# Search over biaxial strain in the (100) plane for a target mean nearest-neighbour distance in RbK5S6 (Amm2)

The aim is to find the biaxial strain in the (100) plane that brings the mean nearest-neighbour distance of RbK5S6 (Amm2) to 2.670 Å, within 0.002 Å. We answer this with PBE in VASP 6.6.1. The available settings are limited to -4.5, -3, -1.5 and 0 %.

At 0 %, the first calculation yields 2.683 Å. We know that stretching a crystal usually moves its atoms apart. As the present value is too high, the search continues with −1.5 % and obtains 2.670 Å. The result meets the target of 2.670 Å within the tolerance, so the search stops after two runs.